## Finding the pressure at which CaZn2As2 (P-3m1) reaches a chosen maximum zone-centre phonon frequency without LO shift

The aim here is to find the pressure at which the maximum zone-centre phonon frequency without LO shift of CaZn2As2 (P-3m1) reaches 230 cm⁻¹, within 1 cm⁻¹. This is done with calculations using PBEsol in VASP 6.6.1. Calculations can only be carried out at the following settings: 0, 2, 4 and 6 GPa.

The first run, at 0 GPa, gives 215 cm⁻¹.

Since the first result was too low and it came from the setting at the very end of the range, the search had to move in the only direction left. This led to 2 GPa, which gave 222 cm⁻¹.

A linear estimate from the last two runs gives about 4.3 GPa. The next run is therefore made at 4 GPa, the nearest available setting, and gives 230 cm⁻¹.

This meets the target of 230 cm⁻¹ within the tolerance, and the search ends.